Goal: among 9 crystals that contain tantalum, find one with a density of states near the Fermi level of 0.282 states/eV per atom within 0.030 states/eV per atom. The density of states near the Fermi level is computed with PBEsol in CP2K for one candidate after another. The geometries come from an earlier relaxation with r2SCAN. I start from the mean atomic mass, which is available for all candidates:

| candidate | mean atomic mass (u) |
|---|---|
| TaC (zinc blende) | 96.5 |
| TaW2Mo3 (P4/mmm) | 139.4 |
| Ti2Ta2VC5 (R-3m) | 56.9 |
| TaNb2Mo3 (P4/mmm) | 109.1 |
| Ti2TaSi6 (C222) | 49.5 |
| Ta2AlW (P4_2/mmc) | 143.2 |
| TaVMo2P4 (Pmm2) | 68.5 |
| TaMoSi2 (R-3m) | 83.3 |
| TaRu2 (P6_422) | 127.7 |

I picked the candidate using earlier results for crystals that contain tantalum, where the density of states near the Fermi level is mostly higher when the mean atomic mass is higher.

First run: TaC, giving 0.355 states/eV per atom. That is too high, so the next candidate should have a lower mean atomic mass. I chose TaMoSi2, whose mean atomic mass is 83.3 u. It gives 0.891 states/eV per atom. With TaMoSi2 the result moved away from the target. So mean atomic mass alone does not settle it, and I continue. Since the result is above the target, I picked a crystal with a lower mean atomic mass: Ti2TaSi6, at 49.5 u. It gives 0.298 states/eV per atom. This is the crystal I was looking for, so the search ends here.